We look for a defect formation energy of 5.18 eV, within 0.20 eV, among 9 oxygen vacancies, calculating one candidate at a time with WC in SIESTA.

Earlier calculations give the outward shift of the neighbours of each candidate:

| candidate | crystal structure | defect | mean outward shift of neighbours (Å) |
|---|---|---|---|
| InGaZnO4 | R3m | O vacancy (next to 3 In and 1 Zn), cell of 27 atoms | −0.10 |
| Ti3PbO8 | Cmmm | O vacancy (next to 1 O, 1 Pb and 2 Ti), cell of 23 atoms | −0.18 |
| LaNbO4 | I4_1/a | O vacancy, cell of 23 atoms | −0.08 |
| AlGa2InO6 | Cm | O vacancy (next to 1 Ga and 2 In), cell of 29 atoms | −0.17 |
| MgZn2O3 | C2/m | O vacancy (site 2 of 4), cell of 23 atoms | −0.05 |
| SrCaC2O6 | Pmc2_1 | O vacancy (site 1 of 4), cell of 39 atoms | −0.39 |
| TiSiO4 | Pnc2 | O vacancy (next to 1 Si and 2 Ti), cell of 23 atoms | −0.05 |
| SiSn3O8 | Cmmm | O vacancy (next to 3 Sn), cell of 23 atoms | −0.12 |
| Hf3GeO8 | P-43m | O vacancy (4-fold site), cell of 23 atoms | −0.35 |

We can use a trend from earlier results: in oxygen vacancies, a larger outward shift of the neighbours usually comes with a higher defect formation energy. The first candidate is the O vacancy in Hf3GeO8, with a defect formation energy of 4.15 eV. This lies below the target. A crystal with a larger outward shift of the neighbours comes next, namely the O vacancy in Ti3PbO8 (−0.18 Å), and the result is 0.97 eV. The result for the O vacancy in Ti3PbO8 moved away from the target, against the rule of thumb, so outward shift of the neighbours is not all that counts. We continue the search. Since the value is too low, the next candidate has a larger outward shift of the neighbours: the O vacancy in MgZn2O3 with −0.05 Å, giving 5.15 eV. So this is the crystal we wanted, found after three runs.